### Reaching a chosen band gap in In2PI (R3m) by adjusting the pressure

For In2PI (R3m), the pressure giving a band gap of 0.59 eV within 0.03 eV is sought through PBE+D3 calculations in VASP 6.6.1. All structures had previously been relaxed at the PBE+D3(BJ) level. We considered exclusively the values 0, 0.5, 1 and 2 GPa.

A first calculation at 0 GPa returns 0.89 eV. An initial calculation at the limit of the range gave a value above the target. Only settings in one direction are therefore left, and 1 GPa follows with 0.69 eV. The last step went the right way but not far enough, so 2 GPa is next. It gives 0.52 eV. No setting meets the tolerance. The target of 0.59 eV lies between the results for the neighbouring settings 1 GPa and 2 GPa, yet neither is close enough. The closest is 2 GPa, with 0.52 eV. A straight line between the two results reaches the target at about 1.59 GPa.

In order of execution, the calculations discussed above are as follows.

```
pressure (GPa)  band gap (eV)
0                        0.89
1                        0.69
2                        0.52
```